The question here is at which pressure the mean nearest-neighbour distance of CdSe (zinc blende) reaches 2.58 Å, within 0.01 Å. It is answered with PBEsol calculations in Quantum ESPRESSO. For this question the available runs cover 0, 2, 4, 6 and 8 GPa only.

The opening run is made at 0 GPa and comes out at 2.64 Å. Given that pressure usually brings the atoms closer together, a result that is too high calls for a move toward 4 GPa. The run there gives 2.58 Å. The result lies within the allowed deviation from the target, so the search ends after two runs.